This search fixes the pressure for which Li3BiS3 (R3c) reaches a band gap of 2.218 eV, give or take 0.040 eV. Calculations: r2SCAN, the unnamed code. The only settings we can calculate are 0, 5, 10, 15 and 20 GPa.

First run at 5 GPa: 2.785 eV. Above target, direction unknown. Second run at 10 GPa: 2.550 eV. Drawing a straight line through the last two points puts the target near 17.1 GPa. At 15 GPa, the nearest option, we obtain 2.349 eV. From the last two runs a straight line gives roughly 18.3 GPa. We take 20 GPa as the nearest setting. Result: 2.199 eV. That lies close enough to 2.218 eV, and the search ends after four runs.